At which biaxial strain in the (0001) plane does the maximum atomic spin moment of CaMn2Sb2 (P-3m1) come to 2.83 μB, within 0.01 μB? I tried to answer this with LDA (VWN) calculations in FLEUR MaX-R8.1. Before these calculations, I had relaxed the crystal structures with PBEsol. The settings available to me were limited to 0, +1, +2 and +3 %.

The first calculation, at 0 %, comes out at 2.78 μB.

Because I had started at an extreme setting and fallen short, there was only one direction left to go. I moved to +2 % and obtained 2.83 μB. This is within the tolerance, so the search is over.